This search targets an effective hole mass of 0.134 mₑ, within 0.007 mₑ, for GaP (zinc blende). The variable is the share of Ga replaced by In, and PBEsol calculations in Quantum ESPRESSO 7.5 supply each value. We restrict the runs to 0, 25, 50, 75 and 100 %, and no intermediate settings are computed.

At 75 %, the first calculation yields 0.147 mₑ.
This is too high, and a single run does not show which way to go, so a second run follows at 100 %. It gives 0.111 mₑ.
Between the adjacent settings 75 % and 100 %, the result passes through 0.134 mₑ, but neither setting comes within the tolerance. Of the two, 75 % lies closer, giving 0.147 mₑ. Interpolating linearly, the target corresponds to roughly 84 %.